Out of 8 crystals of space group Cmmm, which one has a formation energy of -1.91 eV/atom within 0.06 eV/atom? Candidates are calculated one at a time with PBEsol in VASP to answer this.

The candidates and their mean nearest-neighbour distances, as obtained in earlier calculations, are as follows:

| candidate | mean nearest-neighbour distance (Å) |
|---|---|
| Hf3NbO8 | 2.159 |
| MnCuF4 | 1.979 |
| Ni3PdSi8 | 2.349 |
| TlBiBr4 | 2.902 |
| VCrO4 | 1.896 |
| YInN2 | 2.341 |
| HfVS4 | 2.371 |
| ZrNbNi4Si4 | 2.354 |

In earlier results for crystals of space group Cmmm, those with a larger mean nearest-neighbour distance have mostly had a higher formation energy as well, and this guides the choice here. ZrNbNi4Si4 was calculated first and gives a formation energy of -0.77 eV/atom. The result is too high, so a crystal whose mean nearest-neighbour distance is smaller comes next. That is MnCuF4 (1.979 Å), which gives -1.94 eV/atom. That does it: MnCuF4 gives -1.94 eV/atom, found in two runs.